**Which of the crystals that contain selenium has the wanted minimum direct gap**

Which of 8 crystals that contain selenium has a minimum direct gap of 1.55 eV, within 0.06 eV? The minimum direct gap is calculated with PBE0@PBE in GPAW 26.7.0, one candidate at a time. The crystal structures were relaxed beforehand with PBEsol.

Already known for all candidates is the mean atomic mass, listed here:

| candidate | structure | mean atomic mass (u) |
|---|---|---|
| Cd3TeSe2 | P3m1 | 104 |
| CdGePbSe4 | I-4 | 101 |
| CdPbSe2 | Pmn2_1 | 119 |
| MgZn5Se6 | P3m1 | 69 |
| Na2CdSnSe4 | C2/m | 74 |
| Mg2SeS | P-4m2 | 40 |
| Zn3CdSe4 | Pm | 78 |
| MgZn2Te2Se | Imm2 | 82 |

Earlier results for crystals that contain selenium show that a higher mean atomic mass mostly goes with a smaller minimum direct gap. This guides the choice among these candidates.

We start with Zn3CdSe4, which gives 2.79 eV. Since the result is too high, the next choice is Cd3TeSe2, with a higher mean atomic mass of 104 u. The calculation gives 1.56 eV. The result matches the target within the tolerance. The search ends with this crystal after two runs.